## Screening single layers for a target effective electron mass

The question is which of 12 single layers has an effective electron mass of 0.21 mₑ, within 0.02 mₑ. I calculate the effective electron mass with rev-vdW-DF2 in VASP, one candidate at a time. The table below lists the minimum direct gap of each candidate from earlier calculations.

| candidate | minimum direct gap (eV) |
|---|---|
| ZrNCl | 2.13 |
| AlIn2Se3 | 1.99 |
| B2O3 | 5.93 |
| Cd3Br4Cl2 | 3.35 |
| SnO2 | 3.15 |
| GaSb3Te2SeS3 | 0.58 |
| PbI2 | 2.88 |
| Tl2O | 1.00 |
| Bi2Sb2Te5S | 1.00 |
| LiH2NO3 | 2.56 |
| Ga4Se3S | 2.12 |
| PbBi2Se4 | 1.17 |

Earlier results for single layers show that those with a larger minimum direct gap mostly have a larger effective electron mass. I used this to guide the choice.

The first calculation, for PbI2, gives an effective electron mass of 0.26 mₑ.

The value lies above the target, which points to a smaller minimum direct gap. The next candidate is ZrNCl, with 2.13 eV, and it yields 0.58 mₑ.

Contrary to the rule, ZrNCl ends up further from the target. Minimum direct gap does not decide everything, and the search goes on. Since the result is above the target, I picked a crystal with a smaller minimum direct gap: PbBi2Se4, at 1.17 eV. It gives 0.11 mₑ.

The value lies below the target, which points to a larger minimum direct gap. The next candidate is AlIn2Se3, with 1.99 eV, and it yields 0.20 mₑ.

This is the crystal I was looking for, so the search ends here.